### A wanted density among crystals of space group R3m

Which of 13 crystals of space group R3m has a density of 2.130 g/cm³, within 0.200 g/cm³? We calculate the density with PBEsol in VASP 6.6.1, one candidate at a time. The mean atomic mass of each candidate, known beforehand, appears below.

| candidate | mean atomic mass (u) |
|---|---|
| Al4AsP3 | 34 |
| Nb2AlCo7Mo3 | 70 |
| MoSiC2 | 37 |
| ZrCdSb2 | 112 |
| MgZrNi2Sb2 | 79 |
| Na2Mg2CO | 20 |
| CaRu2PbO6 | 55 |
| HgGeSb2 | 129 |
| AlAuTeSe | 108 |
| Sn4Se3S5 | 73 |
| NaAlBrN | 36 |
| MgHg4Te2Se3 | 132 |
| ScNbCS | 45 |

Earlier results on crystals of space group R3m guide the selection. Where the mean atomic mass is higher, the density is mostly higher as well.

1. The first calculation treats ZrCdSb2 and yields 7.022 g/cm³.
2. That is too high, so the next candidate has a lower mean atomic mass: Na2Mg2CO, at 20 u. It gives 2.208 g/cm³.

This crystal meets the target of 2.130 g/cm³. The search ends after two runs.